### Crystals of space group I4/mmm with a prescribed maximum zone-centre phonon frequency without LO shift

Among 13 crystals of space group I4/mmm, we look for one with a maximum zone-centre phonon frequency without LO shift of 200.96 cm⁻¹, to within 20.00 cm⁻¹. Candidates are calculated one after another with MACE-MPA-0 in MACE. For each candidate, the mean atomic mass is already available:

```
candidate    mean atomic mass (u)
Zr3NbO8                      41.2
Ti4TaC5                      43.2
Sr4N2O                       56.4
Ta3NbRu4                    130.0
Fe2NiPt                      91.4
HfNb4N5                      62.0
Co3Ni                        58.9
Li2Nb2ZnO7                   31.4
PrPd2Sb2                    119.5
Sc2Al4FeGe2                  44.3
Hf2W3N5                      97.9
Co2NiSi6                     38.3
Lu2HgO4                      87.8
```

Among crystals of space group I4/mmm, a higher mean atomic mass has mostly gone with a lower maximum zone-centre phonon frequency without LO shift in earlier results. The search uses this as a guide.

The first candidate is Co2NiSi6. Its maximum zone-centre phonon frequency without LO shift comes out at 366.32 cm⁻¹. The value is above the target. The next candidate, HfNb4N5, has a higher mean atomic mass of 62.0 u and yields 557.09 cm⁻¹. HfNb4N5 breaks the rule of thumb: its result is further from the target. Other factors than the mean atomic mass matter here. The search continues. Since the value exceeds the target, we move to a higher mean atomic mass and take PrPd2Sb2, whose mean atomic mass is 119.5 u. The result is 191.85 cm⁻¹. The result is within the tolerance, so this is the crystal that was looked for.